Finding the strain along [010] under uniaxial stress that gives TiTa2VC4 (C2/m) the wanted transverse strain

We looked for the strain along [010] under uniaxial stress at which the transverse strain of TiTa2VC4 (C2/m) comes to -0.32 %, give or take 0.04 %. All runs were done with PBEsol in VASP. The available runs cover -2, -1, +1 and +2 %, and nothing in between or beyond.

At -2 %, the first result is 0.48 %. The value so far is too high. Since a crystal that is stretched in one direction usually shrinks across it, the next setting to try is +1 %, which gives -0.23 %. Still short of the target, though moving the right way. Going on to +2 % gives -0.45 %. Neither +1 % nor +2 % gives a result within the tolerance, although the target of -0.32 % lies between them and no setting sits in between. The best available is +1 %, which gives -0.23 %. Drawing a straight line between the two results, the target would be reached at roughly +1.4 %.